A crystal with a chosen ionisation energy among films with (110) faces

We looked for a crystal among 16 films with (110) faces whose ionisation energy is 4.789 eV, within 0.100 eV, calculating one candidate at a time using SCAN in VASP. The geometries used here come from an earlier relaxation with PBE, not with the method that produced the tabulated values.

Below, each candidate is listed with its band gap as found in earlier calculations.

| candidate | crystal structure | film | band gap (eV) |
|---|---|---|---|
| RbKIBr(110) | P4/mmm | 14.1 Å | 4.6 |
| PbS(110) | rock salt | 4.2 Å | 2.0 |
| LiBiI4(110) | Imma | 12.5 Å | 2.0 |
| YN(110) | rock salt | 6.9 Å | 1.2 |
| RbNaICl(110) | P4mm | 12.9 Å | 4.5 |
| HgTe(110) | zinc blende | 9.4 Å | 0.6 |
| Ge(110) | diamond | 18.3 Å, H-capped | 0.4 |
| GaAs(110) | zinc blende | 12.2 Å | 1.0 |
| SiO2(110) | C222_1 | 4.4 Å | 6.1 |
| SiGe(110) | zinc blende | 7.9 Å, H-capped | 1.5 |
| LaOF(110) | half-Heusler | 10.2 Å | 4.2 |
| AlN(110) | zinc blende | 9.3 Å | 3.0 |
| NaBr(110) | rock salt | 4.3 Å | 4.7 |
| BP(110) | zinc blende | 8.0 Å | 0.8 |
| MgGeP2(110) | I-42d | 6.2 Å | 0.8 |
| TiSnO4(110) | I4_1md | 9.5 Å | 2.8 |

For films with (110) faces, previous calculations suggest a simple rule: where the band gap is larger, the ionisation energy is mostly higher. The next candidate is picked accordingly. The first candidate is LaOF(110), whose ionisation energy comes out at 4.920 eV. That is too high, so a crystal with a smaller band gap comes next: AlN(110), with a band gap of 3.0 eV. It gives 5.903 eV. With AlN(110) the value went the wrong way, contrary to the rule of thumb. Clearly the band gap does not decide everything, and the search goes on. Since the value is too high, the next candidate should have a smaller band gap. That is SiGe(110), at 1.5 eV, and it yields 4.826 eV. So this is the crystal we were after, and no further candidates need checking.